ScBiO3 (Pnma): the strain along [100] under uniaxial stress that gives a uniaxial stress of -2.2 GPa within 0.5 GPa is sought. Each run uses SevenNet-l3i5 in SevenNet. The available settings are -3, -1.5, +1.5 and +3 %, and no others can be run.

The starting run, at +3 %, yields 5.0 GPa. As more stretching needs more tensile stress, a value that is too high calls for a step toward +1.5 %. That run gives 2.5 GPa. Drawing a line through the last two results gives about -1.3 %. At -1.5 % the result is -2.5 GPa. The target is met within tolerance after three runs. No further runs.

All runs described above are listed below in the order they were made.

<table>
<tr><th>strain (%)</th><th>uniaxial stress (GPa)</th></tr>
<tr><td>3</td><td>5.0</td></tr>
<tr><td>1.5</td><td>2.5</td></tr>
<tr><td>-1.5</td><td>-2.5</td></tr>
</table>